Search log for Ga3BP3N (Amm2): which share of Ga replaced by Al gives a Debye temperature of 387 K, with a tolerance of 9 K? Each point is a MACE-MPA-0 calculation in MACE. Available settings for the runs: 0, 33.3, 66.7 and 100 %, and no others.

The search starts at 33.3 %, which gives 429 K.
Above target so far. To find out which way to go, the next run is at 66.7 % and gives 476 K.
A straight line through the last two runs reaches the target near 3 %. The nearest available setting is 0 %, which gives 384 K.
Close enough to 387 K. Done after three runs.